Take Ru (hcp). We change its biaxial strain in the (10-10) plane until the density is 12.56 g/cm³, within 0.05 g/cm³. The calculations are PBE, done in CP2K 2026.2. Nothing between the listed points is computed. The available settings are -3, -1.5, 0, +1.5 and +3 %.

At 0 %, the first run gives 12.07 g/cm³. The value came out too low. What we know is that stretching a crystal usually lowers its density. So −1.5 % is the sensible next step. It gives 12.31 g/cm³. Draw a straight line through the last two runs. It hits the target at about −3.1 %. The nearest setting we can use is −3 %, and it gives 12.56 g/cm³. That is close enough to the target. The search took three runs.